A screen of crystals of space group P4mm that contain oxygen for a chosen density of states near the Fermi level

The task is to find, among 8 crystals of space group P4mm that contain oxygen, a crystal whose density of states near the Fermi level is 0.286 states/eV per atom, within 0.009 states/eV per atom. Each candidate is calculated in turn with rev-vdW-DF2 as implemented in VASP 6.6.1. As a guide, the known values of the mean atomic mass are listed below for each candidate.

| candidate | mean atomic mass (u) |
|---|---|
| Cr2GePbO6 | 48.0 |
| Cr2SiPbO6 | 43.5 |
| MgCdCu2O4 | 41.0 |
| RuBiO3 | 71.6 |
| CdCu2PbO4 | 63.8 |
| Fe2SeI2O | 76.7 |
| CoNiBi2O6 | 63.2 |
| Cr2SnPbO6 | 52.6 |

Earlier results for crystals of space group P4mm that contain oxygen show a tendency for the density of states near the Fermi level to be higher when the mean atomic mass is higher. This is used to guide the selection. The search begins with CoNiBi2O6. Its density of states near the Fermi level is 0.464 states/eV per atom. Because this is too high, the search moves to Cr2SnPbO6, a crystal with a lower mean atomic mass of 52.6 u. Its result is 0.397 states/eV per atom. The result lies above the target. Moving to a lower mean atomic mass, we calculate Cr2SiPbO6 (mean atomic mass 43.5 u) and find 0.370 states/eV per atom. With the result above the target, we continue with MgCdCu2O4, whose mean atomic mass is lower at 41.0 u. It gives 0.287 states/eV per atom. No further crystals need to be examined, since this one meets the target within the tolerance.